The aim is a formation energy of 0.357 eV/atom (within 0.060 eV/atom) among 12 crystals that contain lead. AM05 calculations in VASP 6.6.1 treat one candidate at a time. From earlier calculations, the mean nearest-neighbour distance of every candidate is already known and is given in the following table.

<table>
<tr><th>candidate</th><th>structure</th><th>mean nearest-neighbour distance (Å)</th></tr>
<tr><td>MgPbS2</td><td>R-3m</td><td>2.723</td></tr>
<tr><td>Fe2CoPb</td><td>F-43m</td><td>2.597</td></tr>
<tr><td>CsPbI3</td><td>cubic perovskite</td><td>3.427</td></tr>
<tr><td>SnPb4Se2S3</td><td>I4/mmm</td><td>2.935</td></tr>
<tr><td>CaZn2Pb2</td><td>P4/nmm</td><td>2.879</td></tr>
<tr><td>RbPbI3</td><td>cubic perovskite</td><td>3.423</td></tr>
<tr><td>LiSiPb</td><td>P6_3/mmc</td><td>2.877</td></tr>
<tr><td>FeRu2Pb</td><td>Heusler</td><td>2.693</td></tr>
<tr><td>CdPbH4</td><td>P4/mmm</td><td>2.245</td></tr>
<tr><td>Pb7Se3S4</td><td>R-3m</td><td>2.987</td></tr>
<tr><td>Ge2PbC</td><td>R3m</td><td>2.193</td></tr>
<tr><td>HgPbS2</td><td>R-3m</td><td>2.808</td></tr>
</table>

For crystals that contain lead, earlier results show that a larger mean nearest-neighbour distance mostly goes with a lower formation energy. This trend guides the choice of the next candidate. For Pb7Se3S4, the first candidate, the calculated formation energy is -0.520 eV/atom. Since the value is too low, Fe2CoPb is tried next, having a smaller mean nearest-neighbour distance of 2.597 Å. It yields 0.360 eV/atom. With this, the crystal sought is found after two runs.